Locating a wanted mean nearest-neighbour distance among crystals that contain gallium

Among 10 crystals that contain gallium, one with a mean nearest-neighbour distance of 2.42 Å within 0.03 Å is the goal. We compute the mean nearest-neighbour distance candidate by candidate with PET-OMat-S in UPET. We already know the mean atomic mass of every candidate and list it below.

| candidate | structure | mean atomic mass (u) |
|---|---|---|
| Ga5AsP3N | Cm | 53.05 |
| Sc4AlGaIn4N10 | Pm | 43.79 |
| Ga2CS | P3m1 | 45.88 |
| GaFe2O4 | spinel | 35.06 |
| Ga4InSb5 | R3m | 100.25 |
| Rb2KGaF6 | Fm-3m | 39.37 |
| AlGa3 | I4/mmm | 59.04 |
| BaGa2SnO6 | R32 | 49.15 |
| Al2GaB2N5 | R3m | 21.53 |
| GaBP2 | P3m1 | 35.62 |

Earlier results for crystals that contain gallium show that those with a higher mean atomic mass mostly have a larger mean nearest-neighbour distance, and this guides the choice of the next candidate.

For the first candidate, BaGa2SnO6, the calculation gives 2.04 Å.

Too low, so we pick a crystal with a higher mean atomic mass. The choice is AlGa3, at 59.04 u, which gives 2.94 Å.

The linear estimate from the two latest results points to a mean atomic mass near 53.33 u. The closest remaining candidate is Ga5AsP3N, at 53.05 u, which yields 2.24 Å.

No untried candidate has a mean atomic mass between 53.05 u and 59.04 u, the range in which the results so far and the guiding rule place the wanted crystal. The search therefore ends here, after three runs. It comes closest to the target of 2.42 Å with Ga5AsP3N, at 2.24 Å.